One candidate at a time, the electron affinity of 9 single layers is calculated with PBEsol in VASP until one lies within 0.08 eV of 5.56 eV. Before these calculations, all structures were relaxed with PBE. The table below lists the band gap for each candidate, taken from earlier calculations.

```
candidate,band gap (eV)
ZrBrN,1.7
WMoO4,1.1
GeSe,1.1
HfBrN,2.0
GeSnSe4,0.2
Ga6Te2Se3S,1.6
SnBrN,1.3
In2TlI3,2.2
TiBrN,0.5
```

In earlier results for single layers, the electron affinity is mostly smaller where the band gap is larger. This is used to choose the next candidate.

The first candidate is ZrBrN, with an electron affinity of 4.74 eV. The value lies below the target, so the search turns to a smaller band gap and takes GeSe, at 1.1 eV. This gives 3.51 eV. Contrary to expectation, the value for GeSe is further from the target, showing that the band gap is not the only factor. The search continues from here. With the result too low, GeSnSe4 is chosen for its smaller band gap of 0.2 eV. It yields 5.62 eV. This crystal is the one the search was looking for, found after three runs.